## Looking among crystals of space group P-6m2 for one with a given density

Among 10 crystals of space group P-6m2, I looked for one with a density of 7.3 g/cm³ (within 0.2 g/cm³), calculating the candidates one after another with rev-vdW-DF2 in CP2K. The mean atomic mass, known beforehand for all candidates, is given in the table below.

```
candidate   mean atomic mass (u)
Rb2HfCdSe4                    97
NbWTe4                       131
TiSnS4                        49
TaCdSe2                      113
W3MoO8                        65
WMo3S8                        61
SrAlGe                        62
SiGe2C                        46
MgSnSe2                       75
TiMoS4                        45
```

Earlier results for crystals of space group P-6m2 show that those with a higher mean atomic mass mostly have a higher density, which helps guide the choice of the next candidate.

The first candidate is TiSnS4, and its density comes out at 3.9 g/cm³. The result is too low, so a crystal whose mean atomic mass is higher comes next. That is Rb2HfCdSe4 (97 u), which gives 4.7 g/cm³. The value falls short, so the next choice is NbWTe4, whose mean atomic mass of 131 u is higher. Its result is 8.0 g/cm³. The result is too high, so a crystal whose mean atomic mass is lower comes next. That is TaCdSe2 (113 u), which gives 7.9 g/cm³. Unfortunately this one ends without a hit. Every result so far, read together with the rule that steered the search, points to a mean atomic mass between 97 u and 113 u, and none of the candidates we haven't tried yet lies in that range. For the record, TaCdSe2 came closest to 7.3 g/cm³ with 7.9 g/cm³.